We seek the strain along [111] under uniaxial stress at which In4AsN3 (P-43m) has a volume per atom of 18.526 Å³, to within 0.010 Å³. The answer comes from PET-MAD-S 1.6 calculations run in UPET 0.3.1. The accessible settings are limited to 0, +0.75, +1.5 and +2.25 %.

The initial run is made at +1.5 % and gives 18.455 Å³. So far the value is too low. The relevant fact is that stretching a crystal usually gives it more volume. Accordingly, +2.25 % is tried next. Its result is 18.520 Å³. This result is within the tolerance. No further run is needed.